# Pd2Si (antifluorite): the biaxial strain in the (001) plane needed for a target minimum optical phonon frequency

This search finds the biaxial strain in the (001) plane that gives Pd2Si (antifluorite) a minimum optical phonon frequency of 177.68 cm⁻¹, within 0.90 cm⁻¹. Each run is a PET-OMat-S calculation in UPET. No setting other than 0, +0.5, +1 and +1.5 % can be run.

At +0.5 %, the first run yields 180.31 cm⁻¹. Above the target, and with one run the way to go is unclear. The run at 0 % gives 184.58 cm⁻¹. By a linear estimate the target lies at about +0.81 %. The run at +1 %, the nearest setting, gives 175.70 cm⁻¹. Between +0.5 % and +1 % the result crosses 177.68 cm⁻¹, yet neither setting falls within tolerance. The nearer of the two is +1 %, giving 175.70 cm⁻¹. Interpolating linearly between them gives about +0.79 % for the target.